Which of 9 crystals of space group C2 has a band gap of 0.73 eV, within 0.09 eV? The band gap is calculated with PBEsol in VASP, one candidate at a time.

For the candidates, earlier calculations provide the mean nearest-neighbour distance listed here.

```
candidate,mean nearest-neighbour distance (Å)
AgAuSb3,2.7722
Mg3Zn2CdS6,2.3952
ZnGe3O7,1.7811
AlGa3Ag4S8,2.3328
W2MoSi3Ge3,2.6004
MgZnHg2Se4,2.5490
LiAg3Sn2H4,1.8064
YAl2Ga2InN6,1.9763
Al4GaSb2AsP2,2.4626
```

Earlier results for crystals of space group C2 show that those with a larger mean nearest-neighbour distance mostly have a smaller band gap, and this guides the choice. The search begins with MgZnHg2Se4, which gives 0.26 eV. Since the result is too low, Mg3Zn2CdS6 is chosen for its smaller mean nearest-neighbour distance (2.3952 Å). It gives 2.35 eV. The last two results, joined by a straight line, suggest a mean nearest-neighbour distance near 2.5144 Å. Next is Al4GaSb2AsP2 (2.4626 Å), the closest remaining, with 0.69 eV. This matches the target of 0.73 eV within the tolerance, and after three runs the crystal sought has been found.